Here is how I found the biaxial strain in the (001) plane at which BeTe (zinc blende) has a band gap of 2.587 eV, to within 0.020 eV. All runs were done with mBJ in VASP. For the structures, I took the ones previously relaxed with PBEsol. Runs are possible only at 0, +0.75, +1.5 and +2.25 %, so that is the set of settings to choose from.

My starting point was +1.5 %, and the result there was 2.475 eV. This was below the target, but with only one run I could not tell which direction to take, so I tried +0.75 % next and got 2.556 eV.

The value moved toward the target without reaching it, so the next run was at 0 %, further in the same direction, and came out at 2.642 eV. No setting reached the target in the end. 0 % and +0.75 % are neighbours among the available settings, and 2.587 eV lies between their results, yet neither result falls within the tolerance. The closer of the two is +0.75 %, with 2.556 eV, and a straight line between them reaches the target at about +0.48 %.